This search goes through 13 crystals of space group Cm to find one with a Young's modulus of 176 GPa, within 10 GPa. The Young's modulus is calculated with MACE-MPA-0 in MACE, one candidate at a time.

From earlier calculations we already know the mean nearest-neighbour distance of each candidate. The table lists them.

```
candidate,mean nearest-neighbour distance (Å)
Ga5As4P,2.444
Zr3Ti3CrN7,2.126
Ti5Mo2C3N4,2.104
Zr3NbW2N6,2.216
TiNb2MoC2,2.143
Si4Ge2SnC,2.216
MgZn5Al3GaO12,1.949
Ge7Sn5,2.592
TaNb2AsP2,2.529
TaNb3V2C3,2.116
Y2HfSiO7,1.864
GeSn3Pb4,2.810
CuAgGeSe3,2.443
```

Since earlier results for crystals of space group Cm show that a larger mean nearest-neighbour distance mostly comes with a lower Young's modulus, the mean nearest-neighbour distance gives us a hint about where to look.

As a first try, CuAgGeSe3 gives 41 GPa.

This is too low, so a crystal with a smaller mean nearest-neighbour distance is taken next: TiNb2MoC2, with 2.143 Å. It gives 170 GPa.

That value is close enough to the target of 176 GPa, and this crystal is the one the search was after. It took two runs.